### Dependence of the ionisation energy of SiGe (R-3m) on the thickness of a hydrogen-capped film with (10-10) faces

I looked for the thickness of a hydrogen-capped film with (10-10) faces at which the ionisation energy of SiGe (R-3m) reaches 4.813 eV, within 0.020 eV, by calculating it with PBEsol in the unnamed plane-wave code. Only 3.4, 4.6, 5.7 and 6.9 Å can be used as settings.

The first run, at 3.4 Å, gives 5.180 eV.

First run: an extreme setting, and the value is too high. There is nothing further out in that direction, so the search moves the other way. 4.6 Å gives 5.025 eV.

Since the last step did not go far enough, I moved on to 5.7 Å and obtained 4.889 eV.

The last step went in the right direction but not far enough, so I continued to 6.9 Å. It gives 4.801 eV.

This falls within the tolerance, which ends the search after four runs.